**Tuning the volume per atom of Al2CoNi (P4/mmm) by pressure**

Task: find the pressure at which Al2CoNi (P4/mmm) has a volume per atom of 10.49 Å³ (tolerance 0.03 Å³). Calculations are run with LDA in Quantum ESPRESSO. Only the settings 0, 4, 8, 12 and 16 GPa are available for calculation.

The search begins at 0 GPa, which gives 11.15 Å³.

The value so far is too high. Since pressure lowers the volume per atom, the next setting was taken on the side this indicates: 4 GPa, which gave 10.93 Å³.

The linear estimate is about 12.0 GPa. Nearest setting: 12 GPa. Result: 10.56 Å³.

Right direction, too short a step. A run further on, at 16 GPa, gives 10.40 Å³.

No setting meets the tolerance. The target of 10.49 Å³ lies between the results for 12 GPa and 16 GPa, which are neighbouring settings, but neither result is close enough. The closest is 12 GPa, with 10.56 Å³. A straight line between the two results reaches the target at about 13.8 GPa.